Screening crystals of space group R3 for a target band gap

Here we search among crystals. There are 12 crystals of space group R3 to choose from. We want a band gap of 0.8 eV (within 0.2 eV). Each calculation uses Quantum ESPRESSO 7.5 with PBE+D2 and covers one candidate. The crystal structures were relaxed beforehand, with PBE. Each candidate's mean atomic mass is known in advance. The table gives it:

| candidate | mean atomic mass (u) |
|---|---|
| GaIn3O6 | 51.02 |
| AlGaIn2S6 | 51.87 |
| NaLiNb2Se6 | 68.96 |
| AlGaIn2Se6 | 80.02 |
| NaLiNb2S6 | 40.81 |
| KLiNb2O6 | 32.78 |
| Sc3GaO6 | 30.06 |
| Si6GeC | 31.64 |
| AlGaIn2O6 | 42.23 |
| ScAlO3 | 23.99 |
| Al2GaInO6 | 33.45 |
| NaLiNb2O6 | 31.17 |

For crystals of space group R3, past results show a trend. When the mean atomic mass is higher, the band gap is mostly smaller. We let this guide the search.

First up: AlGaIn2Se6. We get a band gap of 0.0 eV.

To bring the value up, the next candidate has a lower mean atomic mass: NaLiNb2Se6 (68.96 u). The result is 0.5 eV.

Since the value is too low, a crystal with a lower mean atomic mass is chosen next. This is AlGaIn2S6, with 51.87 u, and it gives 0.7 eV.

This crystal meets the target, 0.8 eV, and we stop after three runs.